**MgO (rock salt): setting the mean nearest-neighbour distance with the biaxial strain in the (111) plane**

At what biaxial strain in the (111) plane does the mean nearest-neighbour distance of MgO (rock salt) come to 2.1338 Å, within 0.0020 Å? Calculations with PET-OMAD-S in UPET 0.3.1 answer this. The available settings are limited to -1, 0, +1 and +2 %.

We start at 0 % and get 2.1092 Å. Our current value is too low, and stretching a crystal usually moves its atoms apart. The search therefore moves to +2 %, which gives 2.1327 Å. That is within the tolerance, so the search ends here.